The aim is to find, among 8 crystals of space group I4_1md, a crystal whose band gap is 3.53 eV to within 0.09 eV. Candidates are calculated one after another using GLLB-SC in GPAW. The crystal structures had been relaxed beforehand with PBE. The mean atomic mass of each candidate is already known and is listed below.

| candidate | mean atomic mass (u) |
|---|---|
| CaMgHN | 19.8 |
| Ba2S3 | 74.2 |
| SiGeO4 | 27.5 |
| NbNO | 41.0 |
| TaAlO4 | 45.3 |
| Bi2TeS2 | 121.9 |
| TiSiO4 | 23.3 |
| NbN | 53.5 |

In earlier results for crystals of space group I4_1md, the mean atomic mass and the band gap mostly move in opposite directions, so that a higher mean atomic mass tends to accompany a smaller band gap. This informs the choice of candidate.

The first candidate is SiGeO4, with a band gap of 4.85 eV. Since the value exceeds the target, the next candidate has a higher mean atomic mass. This is NbN (53.5 u), which yields 0.81 eV. From the last two results, a straight line indicates a mean atomic mass of roughly 36.0 u. NbNO, whose mean atomic mass of 41.0 u is nearest among those left, gives 2.66 eV. For the target of 3.53 eV, the mean atomic mass should lie between 27.5 u and 41.0 u, according to the results obtained and the rule applied throughout the search. No untried candidate falls within that window, and the search therefore ends here without a result. The closest value, 2.66 eV, was found for NbNO.